This search sought the strain along [0001] under uniaxial stress giving TaNbCo6 (P-6m2) a uniaxial stress of -7.780 GPa, within 0.800 GPa. All runs used PET-OMat-S with UPET 0.3.1. Runs were possible only at -2.4, -1.2, +1.2 and +2.4 %.

At +2.4 %, the first run gave 7.393 GPa. The last value came out too high. As more stretching needs more tensile stress, the appropriate side was clear, and -1.2 % produced -3.933 GPa. A linear estimate from the last two runs put the target near -2.4 %. The run at -2.4 %, the closest setting available, gave -8.301 GPa. That met the target of -7.780 GPa within the tolerance, which closed the search.